Question: at which pressure does the density of SrEuZrHfO6 (F-43m) reach 7.211 g/cm³, within 0.020 g/cm³? Calculations with r2SCAN in VASP answer it. Runs can be made only at 0, 2, 4 and 6 GPa. Settings in between cannot be run.

The search begins at 0 GPa, with a result of 7.164 g/cm³. Because pressure raises the density and the current value is too low, the next setting to try is 4 GPa. This yields 7.322 g/cm³.

From the last two runs, a straight line puts the target at about 1.2 GPa. At 2 GPa the value is 7.244 g/cm³. Neighbouring settings 0 GPa and 2 GPa bracket the target 7.211 g/cm³. Both results miss the tolerance. So no available setting works. The nearest result belongs to 2 GPa: 7.244 g/cm³. Interpolating linearly gives about 1.2 GPa.